The aim is to find the pressure that brings the density of WMo2C3 (P-6m2) to 11.44 g/cm³ within 0.01 g/cm³. We calculate this with PET-OMAD-S in UPET 0.3.1. We compute this quantity only at 0, 3, 6 and 9 GPa.

At 0 GPa, the calculation yields 11.15 g/cm³.

So far the value is too low. The known trend that pressure raises the density points toward 6 GPa, and the run there produces 11.35 g/cm³.

The straight line through the two most recent points crosses the target at roughly 8.7 GPa. Running at 9 GPa, as close as the settings allow, gives 11.44 g/cm³.

This result lies within the tolerance, and the search ends.

The runs appear below in the sequence in which we performed them.

| pressure (GPa) | density (g/cm³) |
|---|---|
| 0 | 11.15 |
| 6 | 11.35 |
| 9 | 11.44 |